Searching crystals of space group Cc for a wanted Debye temperature

I looked for a Debye temperature of 332.98 K, within 6.00 K, among 8 crystals of space group Cc. Each candidate was calculated in turn, using PET-OMat-S in UPET. From earlier calculations, the candidates have the following mean nearest-neighbour distances.

| candidate | mean nearest-neighbour distance (Å) |
|---|---|
| NbGaBi | 2.83 |
| Pd3PtSi3Ge | 2.46 |
| InAgSeS | 2.55 |
| Cs5KZnSe4 | 3.10 |
| Ga2InAsP2 | 2.44 |
| NbAlBi | 2.83 |
| NbInBi | 2.92 |
| TiMoN2 | 2.13 |

Among crystals of space group Cc, a larger mean nearest-neighbour distance mostly goes with a lower Debye temperature. That guides the choice here.

First up was NbGaBi. The result was 250.43 K.

The result was below the target. So I went to a smaller mean nearest-neighbour distance and chose InAgSeS (2.55 Å). That gave 192.34 K.

With InAgSeS the result moved the wrong way. So mean nearest-neighbour distance isn't the only factor. I continued from there. To bring the value up, the next choice has a smaller mean nearest-neighbour distance: Pd3PtSi3Ge, at 2.46 Å, giving 333.60 K.

That matches 332.98 K within the tolerance. This is the one. It took three runs.